**Matching a set value of mean nearest-neighbour distance in a screen of crystals that contain aluminium**

The search concerned 14 crystals that contain aluminium. A mean nearest-neighbour distance of 3.3782 Å, with a tolerance of 0.0200 Å, was to be found, and the candidates were calculated one at a time at the PBEsol level with VASP. The following table lists the candidates together with their known mean atomic mass.

```
candidate     structure  mean atomic mass (u)
AlTl5Bi6         I4/mmm                   192
Al3PN2            I-4m2                    23
Al2Ni2Cu3           R3m                    52
AlCuIrRu           P4mm                    96
TaAlCuPt          F-43m                   117
Al2Co2CuRh        P-4m2                    56
Al2Ga2In3As7        R3m                    76
AlIn4As4P          Imm2                    82
Al2Ga4As5P           P1                    62
MnAl3N           P4/mmm                    30
YScAl2In2N6        P3m1                    42
Al2Ga5As6P          R3m                    63
AlSb           P4_2/mnm                    74
AlInP2             Ima2                    51
```

The selection is guided by earlier results for crystals that contain aluminium, in which a higher mean atomic mass mostly went with a larger mean nearest-neighbour distance. The first candidate was Al2Ga4As5P, for which a mean nearest-neighbour distance of 2.4136 Å was obtained. A result below the target was obtained, so AlTl5Bi6 was selected, having a higher mean atomic mass of 192 u. The calculation gave 3.3825 Å. This crystal meets the tolerance and is recorded as the result of the search, which required two runs.